The target is a volume per atom of 14.496 Å³ for ScInN2 (R3m), with a tolerance of 0.040 Å³. The setting varied is the pressure. Each run uses r2SCAN+rVV10 in VASP. Calculations are available only at 0, 2.5, 5 and 10 GPa.

A first calculation at 0 GPa yields 14.976 Å³.

A result that is too high calls for a change of setting. The change is chosen because pressure lowers the volume per atom. 5 GPa is taken next. It yields 14.504 Å³.

The result matches the target of 14.496 Å³ within the tolerance. No further run is needed.